Number of layers and the electron affinity of HfSe2 (CdI2 type)

At which number of layers does the electron affinity of HfSe2 (CdI2 type) reach 4.961 eV, within 0.006 eV? Calculations with r2SCAN in GPAW answer this question. Structural relaxation preceded the calculations and was done with PBE+D3(BJ). Calculations can only be run at 1, 2, 3 and 4 layers.

At 2 layers, the first run gives 5.032 eV. Too high so far. A single run cannot show the direction, so the next run is at 4 layers, which gives 5.087 eV. Turning the other way, to 1 layer, yields 4.960 eV. This lies within the tolerance, and the search ends here.